Here is how I searched 13 crystals that contain arsenic for a transverse speed of sound of 2.93 km/s, within 0.08 km/s. The runs used PET-OMat-S in UPET 0.3.1, one candidate at a time. These are the volumes per atom from earlier calculations, one per candidate.

| candidate | volume per atom (Å³) |
|---|---|
| Ga6BSb4As3 (R3m) | 25.6 |
| GaInAsP (Pmm2) | 25.1 |
| B7As2P3N2 (Imm2) | 10.6 |
| Al3SbAsP (Imm2) | 24.6 |
| Al6AsP5 (P3m1) | 21.3 |
| Mn2Co2SbAs (P-4m2) | 15.2 |
| MgSiSbAs (I2_12_12_1) | 27.3 |
| Ga2InSbAs2 (I-4m2) | 27.8 |
| In3SbAsP (Cm) | 30.8 |
| TiInAs2 (P3m1) | 27.1 |
| GaIn4As2P3 (Imm2) | 26.5 |
| AlGa2As3 (R3) | 23.7 |
| In5Sb2AsP2 (Cm) | 30.9 |

The choice follows a trend seen for crystals that contain arsenic: where the volume per atom is larger, the transverse speed of sound is mostly lower.

The first run was for GaInAsP. It gave a transverse speed of sound of 2.64 km/s.

Too low. Next was AlGa2As3, with a smaller volume per atom of 23.7 Å³. The result was 2.92 km/s.

That matches 2.93 km/s within the tolerance. This is the one. It took two runs.